Search over biaxial strain in the (110) plane for a prescribed Fermi velocity in AlCu (P4/mmm)

The aim is to find the biaxial strain in the (110) plane at which the Fermi velocity of AlCu (P4/mmm) equals 9.504 ×10⁵ m/s to within 0.030 ×10⁵ m/s. Calculations were performed with PBE in Elk. The computed settings are restricted to -2, -1, 0, +1 and +2 %.

The search starts at 0 %, with a result of 9.717 ×10⁵ m/s. As the value is above the target and its dependence on the setting is not yet known, a further run was made at +1 %, yielding 9.794 ×10⁵ m/s.

From a straight line through the previous two runs, the target is expected at about −2.8 %. The next run was therefore made at −2 % and gives 9.219 ×10⁵ m/s. The target is bracketed by the runs at −2 % and 0 %. A run at −1 %, between them, yields 9.501 ×10⁵ m/s. The result agrees with the target of 9.504 ×10⁵ m/s within the tolerance, so no further runs were made.

The complete set of runs, in the order performed, is given in the following table.

| strain (%) | mean Fermi velocity (×10⁵ m/s) |
|---|---|
| 0 | 9.717 |
| 1 | 9.794 |
| −2 | 9.219 |
| −1 | 9.501 |